# Exercise: matching a mean nearest-neighbour distance within a set of crystals that contain gold

Problem: which of 14 crystals that contain gold has a mean nearest-neighbour distance of 2.12 Å, within 0.04 Å? The mean nearest-neighbour distance is calculated for one candidate at a time with PBE+D3(BJ) in the unnamed plane-wave code.

The candidates, with their known mean atomic mass, are:

| candidate | structure | mean atomic mass (u) |
|---|---|---|
| GaAuS2 | P-6m2 | 82.70 |
| Ga2Au2Se3S | P3m1 | 100.29 |
| InAuI4 | R-3m | 136.56 |
| TlAuS2 | P3m1 | 116.37 |
| MgAu2SiS4 | Pmn2_1 | 71.82 |
| AuBiH4 | Cmmm | 68.33 |
| AuBiCl4 | Cmmm | 91.29 |
| AuBr | P4_2/ncm | 138.44 |
| Au2ICl | Amm2 | 139.07 |
| AuBiF4 | Cmmm | 80.32 |
| Li2AuF5 | Cmcm | 38.23 |
| AuBr | I4_1/amd | 138.44 |
| InAuF4 | Cmmm | 64.63 |
| AuBiBr4 | Cmmm | 120.93 |

Here we rely on earlier results for crystals that contain gold, in which a higher mean atomic mass mostly goes together with a larger mean nearest-neighbour distance. To start, we take MgAu2SiS4, which gives 2.23 Å. To bring the value down, InAuF4 is calculated (mean atomic mass 64.63 u, lower): 2.15 Å. With this crystal the search ends after two runs.